Target: a mean nearest-neighbour distance of 1.982 Å, within 0.020 Å, among 10 crystals that contain oxygen. Each candidate is calculated with LDA in VASP, one after the other. For all candidates, the mean atomic mass is known beforehand:

```
candidate  structure  mean atomic mass (u)
NaTi2BiO6       P4mm                  42.4
SiO2        P4_2/mnm                  20.0
La2TiBiO6      Fm-3m                  63.1
Ti2WMoO8          Cm                  42.0
MgZnCdO3          Cm                  41.7
TiInO3           R3c                  42.1
Zr2CO           R-3m                  52.6
Mg4CdHgO6       P2/m                  42.2
GaAgSO           R3m                  56.4
ZrHf2WO8       P-4m2                  63.3
```

Earlier results for crystals that contain oxygen show that those with a higher mean atomic mass mostly have a larger mean nearest-neighbour distance. The search uses this to choose the next candidate.

For SiO2, the first candidate, the result is 1.760 Å.

Too low. The next candidate, MgZnCdO3, has a higher mean atomic mass of 41.7 u and gives 1.982 Å.

The result for MgZnCdO3, 1.982 Å, lies within the tolerance, and the search stops after two runs.